The strain along [110] under uniaxial stress at which ScInN2 (P4/mmm) attains a mean nearest-neighbour distance of 2.2080 Å, within 0.0030 Å, is sought through calculations with PBEsol in Quantum ESPRESSO. The computed data cover only the settings -3, -2, -1 and 0 %.

At -1 % the result is 2.2531 Å.

It is known that stretching a crystal usually moves its atoms apart. As the value obtained so far is too high, -3 % is chosen next and yields 2.2075 Å.

This is within the tolerance of the target, and the search ends.

Interpolation between the runs places the exact value of 2.2080 Å at about -2.98 %.